For Sr2RhO4 (I4/mmm), the pressure is changed until the mean nearest-neighbour distance is 2.061 Å, within 0.003 Å. All runs are done with PET-OMat-S in UPET. Only the values 0, 5, 10 and 15 GPa can be sampled in the calculations.

At 0 GPa, the first run gives 2.131 Å. The value so far is too high. We know that pressure usually brings the atoms closer together. The next run therefore used 10 GPa. It gave 2.081 Å.

A linear estimate from the last two runs puts the target near 14.0 GPa. The closest setting is 15 GPa. It gives 2.061 Å. This is within the tolerance of the target. The search ends here.